We are looking among 12 crystals of space group P3m1 for one with a bulk modulus of 210.3 GPa, give or take 7.0 GPa. Candidates are calculated one by one with PBEsol in VASP.

We already have the mean nearest-neighbour distance of every candidate from earlier calculations. The table sums it up.

| candidate | mean nearest-neighbour distance (Å) |
|---|---|
| Sc2AlInN4 | 2.02 |
| Ga4SbAs3 | 2.48 |
| MgZn2CdSe2S2 | 2.41 |
| Si3GeC4 | 1.90 |
| AlGaIn2N4 | 1.99 |
| TaMoN | 2.12 |
| In2CS | 2.27 |
| Mg2Cd2TeSe3 | 2.62 |
| Al2BSb3 | 2.47 |
| Al6As5P | 2.43 |
| Mg4TeS3 | 2.48 |
| Al2BN3 | 1.72 |

The choice is guided by earlier results for crystals of space group P3m1, where a larger mean nearest-neighbour distance usually came with a lower bulk modulus.

For the first candidate, Ga4SbAs3, the bulk modulus is 63.3 GPa.

Since the value is too low, we try AlGaIn2N4, which has a smaller mean nearest-neighbour distance of 1.99 Å. Result: 158.3 GPa.

A linear estimate from the last two points lands at about 1.72 Å for mean nearest-neighbour distance. The closest remaining candidate is Al2BN3 (1.72 Å), which gives 231.2 GPa.

The straight line through the two most recent results hits the target at about 1.80 Å in mean nearest-neighbour distance. Nearest remaining is Si3GeC4, at 1.90 Å, giving 212.7 GPa.

That matches the target of 210.3 GPa, and the search ends with this crystal.